**Which of the crystals that contain magnesium has the required effective hole mass?**

Worked exercise: from a list of 12 crystals that contain magnesium, identify one with an effective hole mass of 0.718 mₑ, give or take 0.080 mₑ. The calculations use optB88-vdW in CP2K and are done one by one.

The table below gives the band gap of each candidate, taken from earlier calculations.

```
candidate   structure  band gap (eV)
MgO            P4/mmm          1.694
Mg5ZnO6         P-6m2          2.473
MgZnSe2           R3m          1.391
MgPbS2            R3m          1.217
Mg5ZnO6          Cmmm          2.675
MgBrF        P6_3/mmc          3.535
Mg3ZnSi4N8         P1          3.633
MgZn3Te4         P3m1          1.083
MgCN2            R-3m          3.737
Mg4ZrN4         P-43m          2.354
MgZnSe2         P-4m2          1.567
Mg4As2Se        P-6m2          0.321
```

Among crystals that contain magnesium, a larger band gap has mostly gone with a larger effective hole mass in earlier results, and this guides which candidate to try.

For the first candidate, MgO, we obtain an effective hole mass of 3.084 mₑ. To bring the value down, we move to Mg4As2Se, whose band gap of 0.321 eV is smaller. Its result is 0.430 mₑ. The target has not been reached, and so the next choice is MgPbS2, with a larger band gap (1.217 eV). This gives 0.735 mₑ. This crystal is therefore the one we wanted, found after three runs.